### The pressure at which La2SO2 (P-3m1) reaches the minimum optical phonon frequency I was after

For La2SO2 (P-3m1), I searched for the pressure that sets its minimum optical phonon frequency to 124.1 cm⁻¹, within 0.9 cm⁻¹, using PBEsol in VASP. I could only run the calculations at 0, 4, 8 and 16 GPa, so the answer has to come from those settings.

I began with 0 GPa, which gives 105.8 cm⁻¹. Because I had started at an extreme setting and fallen short, there was only one direction left to go. I moved to 4 GPa and obtained 111.3 cm⁻¹. A straight line through the last two runs reaches the target at about 13.3 GPa. The nearest setting available is 16 GPa, and it gives 123.5 cm⁻¹. That is close enough to the target of 124.1 cm⁻¹, so the search ends after three runs.